Searching crystals of space group Cm for a set band gap

Of 15 crystals of space group Cm, we looked for one with a band gap of 2.8 eV to within 0.1 eV, calculating the band gap with SCAN in GPAW 26.7.0 for one candidate at a time. The geometries used here came from an earlier relaxation with r2SCAN.

For guidance, the mean atomic mass was already available for every candidate, as listed.

| candidate | mean atomic mass (u) |
|---|---|
| CaMg2CdTe4 | 89 |
| TaW2Si4Ge2 | 90 |
| CaMg2CdO4 | 33 |
| Zn2Al3InO8 | 32 |
| Ge8Te5Se3 | 91 |
| CsGeBrCl2 | 71 |
| NbW2Si5Ge | 75 |
| ZnCd3S4 | 66 |
| Ga2SbAs2P | 74 |
| CoNi2PdSi8 | 42 |
| Al3GaIn2As3P3 | 58 |
| Al5AsP4 | 33 |
| CaMg2CdS4 | 41 |
| CaMg2CdSe4 | 65 |
| Y3Sc2InN6 | 46 |

Earlier results for crystals of space group Cm showed that those with a higher mean atomic mass mostly had a smaller band gap, and this guided the choice.

The first candidate was ZnCd3S4, with a band gap of 1.6 eV. Since the result was too low, we chose CoNi2PdSi8, with a lower mean atomic mass of 42 u. It gave 0.0 eV. CoNi2PdSi8 did not follow the rule of thumb, and its result moved away from the target. The mean atomic mass was clearly not all that mattered, and we kept going. To bring the value up, we picked Zn2Al3InO8, with a lower mean atomic mass of 32 u, and obtained 2.7 eV. This was the crystal being looked for, and the search ended there.